# Among point defects in crystals that contain iridium, a crystal with the wanted change in volume per atom

Which of these 13 point defects in crystals that contain iridium has a change in volume per atom of −0.9 %, to within 0.1 %? We work through them one at a time with PBE in CP2K.

Before starting, it helps to have the distance to the site's neighbours of each candidate at hand. These values come from earlier calculations:

```
candidate    crystal structure                      defect  mean distance to neighbours (Å)
Ti2PtIrSi4                  Pm                      25% Sc                             2.70
NiIrAs                  P4/nmm                    12.5% Cu                             2.64
Al2CoIr                 P4/mmm                      25% Ga                             2.73
TiZnIr2                Heusler                       25% W                             2.66
Ir5Sn7                    I4mm                    4.76% Sb                             3.06
SrIrP                    P2_13                    12.5% As                             2.43
IrO2                  P4_2/mnm   H-doped, cell of 24 atoms                             1.92
Ir2Se3                    Pbcn                    6.25% Co                             2.47
IrS2                      Pa-3  Ru-doped, cell of 24 atoms                             2.36
LaIrSi3                   I4mm                    16.7% Al                             2.64
La2Pd3IrGe4               P4mm                    12.5% Zn                             2.58
ZnIr2Si2                 P-3m1                      25% Ge                             2.49
Ir3RuO8                   C2/m                     12.5% N                             1.94
```

Earlier results tell us that for point defects in crystals that contain iridium, the change in volume per atom is mostly larger when the distance to the site's neighbours is larger. That guides the choice here. Our first calculation is for Ru-doped IrS2: −0.5 %. Too high. The next candidate is Ir3RuO8 with 12.5% N, with a smaller distance to the site's neighbours of 1.94 Å, and it gives −0.1 %. This goes against our rule of thumb: Ir3RuO8 with 12.5% N took us away from the target. So the distance to the site's neighbours is only a rough guide, and the search goes on. To bring the value down we choose a smaller distance to the site's neighbours: H-doped IrO2 has 1.92 Å and gives −0.9 %. This is close enough to the target of −0.9 %, and the search ends with this crystal after three runs.